Which of 12 crystals of space group R3m that contain sulfur has a band gap of 1.614 eV, within 0.100 eV? The band gap is calculated with HSE06 in the unnamed code, one candidate at a time. Structure relaxation was done separately, with PBEsol.

The table lists the mean atomic mass of each candidate, which is already known:

```
candidate     mean atomic mass (u)
ZnS                          48.72
CdPbSeS                     107.66
ZnCd3SeS3                    72.22
YAuSO                        83.48
Zn5Cd2Te6S                   96.38
Cd5Te2Se2S                  100.73
Hg5Te2Se2S                  144.82
Zn5Te2Se2S                   77.21
GeSnSeS                      75.59
Mg2Zn5Te6S                   83.80
Zn2Hg2TeSe2S                106.19
Tl8Te2SeC4S                 128.08
```

For crystals of space group R3m that contain sulfur, mean atomic mass and band gap mostly move in opposite directions in earlier results. A higher mean atomic mass thus points to a smaller band gap. This rule is limited to crystals of space group R3m that contain sulfur.

1. For the first candidate, ZnS, the band gap is 3.493 eV.
2. Too high. Next comes Zn5Cd2Te6S, whose mean atomic mass is higher at 96.38 u. Its result is 1.134 eV.
3. By a linear estimate, the target corresponds to a mean atomic mass of about 86.68 u. Among those left, Mg2Zn5Te6S (83.80 u) is closest. The calculation gives 1.672 eV.

This crystal meets the target. No further candidates are needed.